Density of SiGe4Sn3 (Cm) as a function of biaxial strain in the (001) plane

SiGe4Sn3 (Cm): vary biaxial strain in the (001) plane until the density is 5.18 g/cm³ (tolerance 0.01 g/cm³). Calculated with GFN1-xTB using tblite 0.8.0. Runs are available only at -1, -0.5, 0, +0.5 and +1 %.

The first calculation, at +0.5 %, gives 5.20 g/cm³. The result is too high, and stretching a crystal usually lowers its density. That points to +1 %, which was run next and gives 5.18 g/cm³. This is within the tolerance around the target of 5.18 g/cm³, so the search ends here after two runs.